### Finding the biaxial strain in the (001) plane that gives Zr3GeO8 (I-42m) the volume per atom I want

The question is at which biaxial strain in the (001) plane the volume per atom of Zr3GeO8 (I-42m) reaches 11.08 Å³, within 0.02 Å³, and PBE calculations in Quantum ESPRESSO are used to find it. The calculations can only be done at -1.6, -0.8, 0, +0.8 and +1.6 %, not at values in between.

The search begins at 0 %, which gives 11.20 Å³. The value so far is too high, and since stretching a crystal usually gives it more volume, the next setting to try is -1.6 %, which gives 10.97 Å³. Drawing a straight line through the two most recent points puts the target near -0.83 %, so the next run is at -0.8 %, the closest setting available, and it yields 11.08 Å³. The result is within the tolerance, which ends the search after three runs.